Which of 11 crystals that contain germanium has a minimum direct gap of 1.447 eV within 0.090 eV? To answer this, the minimum direct gap was calculated candidate by candidate using AM05 in SIESTA.

For each candidate, the mean nearest-neighbour distance is available from earlier calculations and is given in the following table.

| candidate | structure | mean nearest-neighbour distance (Å) |
|---|---|---|
| HfPtGe | half-Heusler | 2.6462 |
| ZrPtGe | half-Heusler | 2.6582 |
| ZrSi2GeO8 | Cmm2 | 1.8271 |
| Hf3SiGe2N8 | Pm | 1.8827 |
| Zn2GeO4 | I-42m | 1.8411 |
| Li4SiGeS6 | P1 | 2.2373 |
| TiPtGe | half-Heusler | 2.5670 |
| Sc2GeTe3Se | Imm2 | 2.7664 |
| Cu2HgGeS4 | I-42m | 2.3215 |
| ZrGeO4 | Cmmm | 1.9607 |
| ZrSiGe2O8 | P3m1 | 1.7085 |

Among crystals that contain germanium, a larger mean nearest-neighbour distance has mostly gone with a smaller minimum direct gap in earlier results, and the selection was made accordingly.

For Zn2GeO4, the first candidate, the calculated minimum direct gap is 2.231 eV. The result is too high. The next candidate, Li4SiGeS6, has a larger mean nearest-neighbour distance (2.2373 Å) and gives 2.554 eV. Contrary to the expected trend, the result for Li4SiGeS6 is further from the target. The mean nearest-neighbour distance is therefore not all that counts. Further candidates were calculated. Since the value exceeds the target, Sc2GeTe3Se was taken next because of its larger mean nearest-neighbour distance of 2.7664 Å. The result is 0.245 eV. Linear estimate: a mean nearest-neighbour distance of about 2.4910 Å. Nearest remaining candidate: TiPtGe, with 2.5670 Å. Result: 1.798 eV. A straight line through the last two points reaches the target at a mean nearest-neighbour distance of about 2.6121 Å. Among the candidates not yet calculated, HfPtGe (2.6462 Å) is closest and yields 1.419 eV. HfPtGe meets the target with 1.419 eV, after five runs.